Finding the biaxial strain in the (0001) plane that sets the volume per atom of WTeSe (P3m1)

Worked exercise: using PBE+rVV10L in VASP 6.6.1, determine the biaxial strain in the (0001) plane for which the volume per atom of WTeSe (P3m1) equals 22.64 Å³ to within 0.06 Å³. The calculations can be carried out only at the following settings: -3.6, -2.4, -1.2 and 0 %.

Starting at -3.6 %, the result is 21.82 Å³. As the current value is too low and stretching a crystal usually gives it more volume, the search moves to -2.4 %. This gives 22.23 Å³. A linear estimate from the last two runs puts the target at roughly -1.2 %. The nearest setting we can use is -1.2 %, and there the result is 22.65 Å³. The value is now close enough to 22.64 Å³, and no further runs are needed.